### Finding a crystal with a wanted effective electron mass among crystals that contain cadmium

The task is to pick from 8 crystals that contain cadmium the one whose effective electron mass is 0.063 mₑ, to within 0.009 mₑ. Each candidate in turn is calculated with LDA, using Elk. PBEsol was used for the relaxation that preceded these calculations.

From earlier calculations, the candidates have these band gaps:

| candidate | structure | band gap (eV) |
|---|---|---|
| CdS | wurtzite | 0.9 |
| CdS | zinc blende | 0.9 |
| CsCdF3 | cubic perovskite | 3.1 |
| ZnCd5Se4S2 | P3m1 | 0.4 |
| CdPbTe2 | P3m1 | 0.6 |
| CsCdI2Br | Fmmm | 1.1 |
| Cd3PbSeS3 | P3m1 | 0.9 |
| CdSe | wurtzite | 0.4 |

For crystals that contain cadmium, earlier results show that a larger band gap mostly goes with a larger effective electron mass. This guides the choice.

Starting with Cd3PbSeS3, we obtain 0.247 mₑ. The result exceeds the target, so a smaller band gap is needed. ZnCd5Se4S2 has 0.4 eV and gives 0.060 mₑ. This crystal fits. No further candidate is needed.